**Screening crystals with the zinc-blende structure for a given density**

Here is how I searched 9 crystals with the zinc-blende structure for a density of 8.10 g/cm³, to within 0.30 g/cm³. Each candidate was calculated separately with LDA in VASP 6.6.1.

I already had the mean atomic mass for all of them:

| candidate | mean atomic mass (u) |
|---|---|
| InBi | 161.90 |
| LiCl | 21.20 |
| GdO | 86.62 |
| CoO | 37.47 |
| KCl | 37.27 |
| HgSe | 139.78 |
| AgI | 117.39 |
| IrP | 111.60 |
| NaCl | 29.22 |

Earlier results for crystals with the zinc-blende structure show that those with a higher mean atomic mass mostly have a higher density, so I used that to guide my choice.

For NaCl, my first calculation, I got 1.77 g/cm³. As the last result was too low, the search moved to a higher mean atomic mass and took HgSe (139.78 u), giving 8.25 g/cm³. So this is the crystal I was looking for, and I stopped after two runs.